## Finding the share of Au replaced by Na that gives Au (bcc) a chosen density

For Au (bcc), a density of 4.030 g/cm³ is targeted, with a tolerance of 0.900 g/cm³. The share of Au replaced by Na is varied, and each setting is calculated with PBE in SIESTA. Each calculation must use one of the settings 0, 25, 50, 75 and 100 %. Settings outside this list are not available.

The search begins at 0 %, which gives 18.246 g/cm³. The first run was made at an extreme setting. Its result was too high. This left only the settings on one side as candidates. The next choice was 50 %, which gave 8.698 g/cm³. Following a straight line through the two latest results, the target should lie near 74 %. The run is made at 75 % and yields 4.569 g/cm³. The result meets the target of 4.030 g/cm³ within the tolerance. No further run is needed, and the search ends after three runs.